**Search over thickness of a film with (100) faces for a chosen mean nearest-neighbour distance in ZnAlNO (Pca2_1)**

This section records a search for the thickness of a film with (100) faces that brings the mean nearest-neighbour distance of ZnAlNO (Pca2_1) to 1.7826 Å, with a tolerance of 0.0030 Å. All runs use r2SCAN+D3(BJ)-ATM in the unnamed code. Calculations are available only at the following settings: 5.5, 8.2, 11 and 13.7 Å.

The first setting tried is 13.7 Å, and the value there is 1.8340 Å. With the first value too high at an end of the available range, all remaining settings lie on one side of it. Next comes 8.2 Å, at which the result is 1.8118 Å. This is closer, but not yet close enough, so 5.5 Å is tried next, further in the same direction. It gives 1.7811 Å. The result agrees with the target of 1.7826 Å within the tolerance, so the search stops here.